Exercise: tuning the volume per atom of InPt3 (Cu3Au type) through the biaxial strain in the (001) plane

Our target is a volume per atom of 16.506 Å³ for InPt3 (Cu3Au type), with a tolerance of 0.009 Å³. The quantity to vary is the biaxial strain in the (001) plane. Calculations are done with MACE-MPA-0 in MACE 0.3.16. Runs are possible only at the settings -1.5, -1, -0.5 and 0 %.

The first run is at −1 %. It gives 16.568 Å³. The value so far is too high. We know that stretching a crystal usually gives it more volume. This tells us which side to search. The next setting is −1.5 %, and it gives 16.506 Å³. The tolerance is met. The search took two runs.